# What share of Na replaced by Li gives NaI (rock salt) the band gap we are after

The question is simple: for which share of Na replaced by Li does the band gap of NaI (rock salt) come to 4.429 eV, within a margin of 0.030 eV? Calculations with r2SCAN in GPAW 26.7.0 supply the answer. The choice is limited, as the calculations can be carried out only at 0, 25, 75 and 100 %.

The opening run is made at 100 % and returns 5.007 eV. The search began at an extreme setting, and the result came out too high. That leaves settings on one side only. Trying 25 % next gives 4.527 eV. The linear estimate from the two latest runs is about 10 %. Running at 0 %, the nearest possible setting, gives 4.449 eV. That is within the tolerance, so the search stops here.

The table below lists every calculation described above, in the order in which it was carried out.

\begin{tabular}{lr}
\hline
share replaced (\%) & band gap (eV) \\
\hline
100 & 5.007 \\
25 & 4.527 \\
0 & 4.449 \\
\hline
\end{tabular}